## Screening crystals of three elements for a wanted minimum direct gap

Using GPAW with revPBE+D3, candidates among 10 crystals of three elements are calculated one by one until one has a minimum direct gap of 1.226 eV, within 0.100 eV. Before these calculations, all structures had been relaxed using PBEsol.

For each candidate the table gives the mean atomic mass, which is known beforehand.

```
candidate	structure	mean atomic mass (u)
Ge2SnO6	C2	40.00
Zn2PI	P3m1	72.16
Al2GaSb3	Imm2	81.49
Al5InAs6	P3m1	58.27
SnSiO4	P2_1	35.13
Al4Sb3P	Pmm2	63.02
Ga5InAs6	Pmm2	76.08
Si2SnO6	C2	30.10
Al6As5P	P3m1	47.29
LaAlO3	cubic perovskite	42.78
```

Choice of candidate uses a trend from earlier results: among crystals of three elements, those with a higher mean atomic mass mostly have a smaller minimum direct gap.

Run 1 is Si2SnO6. Result: 3.704 eV. The result is above target. Next comes Al4Sb3P, whose mean atomic mass is higher at 63.02 u, and it gives 0.725 eV. Linear estimate: target at a mean atomic mass near 57.48 u. Of the remaining candidates, Al5InAs6 at 58.27 u comes closest. Result: 1.206 eV. This crystal fits the target, and the search ends after three runs.